The question is at which share of Ga replaced by Al the band gap of ScGa3In2N6 (Cm) reaches 0.99 eV, within 0.03 eV. I answer it with PBE calculations in the unnamed code. For this check, calculations are possible at 0, 33.3, 66.7 and 100 % only, and I cannot add intermediate settings.

Starting point: 100 %, with a result of 1.68 eV. The first run was at the end of the setting range, and its value was too high. With only one direction left, I moved to 66.7 %, which gave 1.45 eV. From the last two runs, a linear estimate points to about 0 %, so I chose 0 % as the nearest available setting. It gives 1.00 eV. This value is acceptable, and I stopped the search.